# Finding the share of P replaced by As at which B2PN (P3m1) reaches a set lattice parameter a

Problem: at which share of P replaced by As does the lattice parameter a of B2PN (P3m1) reach 2.982 Å, within 0.004 Å? Calculations with MACE-MPA-0 in MACE answer this. The setting must be one of 0, 33.3, 66.7 and 100 %, as no other runs are possible.

To begin, 0 % is tried, giving 2.900 Å.

Result of the first run: too low, at an extreme setting. That leaves the settings on one side only. Next: 33.3 %, which gives 2.928 Å.

Next comes 100 %, the available setting nearest to 98 %, where a straight line through the last two runs reaches the target. It gives 2.980 Å.

This is within the tolerance, so the search ends here.